Goal: find the biaxial strain in the (0001) plane at which Si6GeC5 (P31m) has a mean nearest-neighbour distance of 1.9256 Å, within 0.0020 Å. We use PET-OMat-S calculations in UPET 0.3.1. The data set covers -2, -1, 0, +1 and +2 % and no other settings.

The first run, at 0 %, gives 1.9471 Å. Because stretching a crystal usually moves its atoms apart, a value that is too high calls for a move to -1 %. The run with -1 % gives 1.9360 Å.

The last two runs give a linear estimate of about -1.9 %. The next run is at -2 %, the nearest available setting. It gives 1.9248 Å. The run at -2 % gives 1.9248 Å and meets the target of 1.9256 Å. It took three runs in all.